**Finding the biaxial strain in the (100) plane at which SnO (P4/nmm) reaches a set strain normal to the plane**

This search looks for the biaxial strain in the (100) plane at which the strain normal to the plane of SnO (P4/nmm) equals -1.7 % within 0.2 %. Each run is a PBE+D3(BJ) calculation in VASP. In this workflow I am limited to the settings -1.6, -0.8, +0.8 and +1.6 %.

My first run is at -0.8 % and gives 0.8 %.

So far the result has been too high. A crystal that is stretched in a plane usually gets thinner across it, which is why I chose +1.6 % for the next run. The result was -1.6 %.

This result is close enough to the target of -1.7 %, and I end the search after two runs.